The following runs, performed with r2SCAN+rVV10 in the unnamed plane-wave code, seek the biaxial strain in the (0001) plane that brings the in-plane stress of WMo3Te6Se2 (P3m1) to −4.674 GPa, with a tolerance of 0.400 GPa. Calculations are available only at the following settings: -2.4, -1.2, +1.2 and +2.4 %.

The initial setting is +1.2 %, and the corresponding result is 1.975 GPa. So far the result is too high. It is known that more stretching needs more tensile stress. The search therefore moves to −2.4 %, which yields −4.466 GPa. The deviation from the target is within the tolerance, and the search stops here.